The question is which of 9 crystals of the Cu3Au type has a lattice parameter a of 3.93 Å, within 0.02 Å. The lattice parameter a is calculated with PW91 in VASP, one candidate at a time.

Below is the mean atomic mass of each candidate, which is already known.

```
candidate	mean atomic mass (u)
Ni3Ge	62.2
FeNi3	58.0
ZnPt3	162.7
FePt3	160.3
TaRh3	122.4
VRh3	89.9
Ti3Zn	52.2
Pt3Sn	176.0
CrRh3	90.2
```

Earlier results for crystals of the Cu3Au type point to a rule that holds for most of them: a higher mean atomic mass goes with a larger lattice parameter a. The candidates were picked on that basis. The search begins with TaRh3, whose lattice parameter a is 3.90 Å. Below the target. FePt3 has a higher mean atomic mass, 160.3 u, and gives 3.92 Å. So this crystal is the one that was wanted, and no further candidates need to be checked.